Question: which of 12 crystals that contain cadmium has an effective hole mass of 0.43 mₑ, within 0.07 mₑ? The effective hole mass is calculated for one candidate at a time with PBEsol in GPAW.

Known band gap per candidate, taken from previous calculations:

| candidate | band gap (eV) |
|---|---|
| Zn3CdSi2Ge2O12 (P1) | 2.43 |
| ZnCdHg4Te6 (C2) | 0.44 |
| Y2CdSe4 (P3m1) | 0.40 |
| Cd2SeS (R3m) | 0.60 |
| BaCdC2O6 (R-3m) | 2.76 |
| Cd3HgSeS3 (P3m1) | 0.31 |
| Mg2Zn3CdSe6 (P3m1) | 1.04 |
| Mg2Cd2HgSe4S (Pm) | 0.49 |
| MnCdCu4Si2Se8 (Pm) | 0.48 |
| Cd2WGeO6 (R3) | 1.52 |
| MgCd2TeSe2 (P3m1) | 0.65 |
| Cd4TeSeS2 (I-4) | 0.67 |

For crystals that contain cadmium, band gap and effective hole mass have mostly risen together in earlier results: a larger band gap, a larger effective hole mass. Candidates are picked accordingly. For Cd2SeS, calculated first, the result is 0.19 mₑ. A larger band gap should raise the result. Candidate Cd4TeSeS2 (0.67 eV) gives 0.21 mₑ. Since the value is below the target, Mg2Zn3CdSe6 follows, with its larger band gap of 1.04 eV. It gives 0.38 mₑ. This crystal is the one sought. Search complete.